Calculations with r2SCAN in GPAW are used to determine the strain along [100] under uniaxial stress at which BPO4 (I-4) attains a volume per atom of 10.565 Å³, to within 0.008 Å³. The search is confined to the settings -0.5, 0, +0.5 and +1 %, since these are the only ones at which a run can be made.

We begin at 0 %, where the calculation gives 10.513 Å³.

It is known that stretching a crystal usually gives it more volume. With the current value too low, this fixes the side on which the search must continue, and the run with +1 % returned 10.615 Å³.

Drawing a straight line through the last two points, one expects the target near +0.51 %. The run at +0.5 %, the nearest setting to this, yields 10.564 Å³.

This lies within the tolerance, and the search ends here.